This section searches for the biaxial strain in the (010) plane that gives Al4SbAs2P (Pm) a band gap of 0.74 eV, with a tolerance of 0.01 eV. All runs use PBEsol, as implemented in VASP 6.6.1. The available settings are limited to -2.25, -1.5, -0.75 and 0 %.

At 0 %, the first run yields 0.88 eV.

With the extreme setting already giving too high a value, only settings in one direction are left to test. Next is -1.5 %, with a result of 0.80 eV.

From a linear estimate through the last two points, the target lies at about -2.63 %. The run at the nearest available setting, -2.25 %, gives 0.74 eV.

This meets the target of 0.74 eV within the tolerance, and no further runs are needed.